Here is how I looked for the strain along [010] under uniaxial stress that brings the volume per atom of NbWSe2S2 (Pm) to 19.41 Å³, within 0.02 Å³. All runs used PBE+D3(BJ) in GPAW 26.7.0. For the setting itself, the options are limited to -1.5, -0.75, 0, +0.75 and +1.5 %.

The run at +0.75 % came first, with 19.33 Å³.

With the current value too low, and given that stretching a crystal usually gives it more volume, the sensible next step was +1.5 %. It produced 19.42 Å³.

Since that falls inside the tolerance, no further runs were needed. In total it took two runs.